Finding the biaxial strain in the (0001) plane that gives HfSeS (P3m1) a chosen strain normal to the plane

The question is which biaxial strain in the (0001) plane brings the strain normal to the plane of HfSeS (P3m1) to 0.450 %, within 0.040 %. Calculations with LDA in SIESTA 5.4.2 answer it. Runs are possible only at -1, -0.5, +0.5 and +1 %.

At -0.5 %, the first result is 0.202 %.

The value so far is too low. It is known that a crystal that is stretched in a plane usually gets thinner across it. This points to -1 %. The run there gave 0.423 %. This matches the target within the tolerance. The search ends here.